### VReS4 (P-6m2): finding the biaxial strain in the (0001) plane that gives the wanted mean nearest-neighbour distance

Aim: find the biaxial strain in the (0001) plane at which VReS4 (P-6m2) has a mean nearest-neighbour distance of 2.359 Å, within 0.001 Å. The runs use PBE+D3(BJ) in GPAW 26.7.0. Runs can only be done at -1.5, 0, +1.5 and +3 %. Nothing in between is available.

At +1.5 % the calculation returns 2.368 Å. Because stretching a crystal usually moves its atoms apart, and the current value is too high, -1.5 % is the setting to try next. It gives 2.359 Å. That is near enough to 2.359 Å. Search finished after two runs.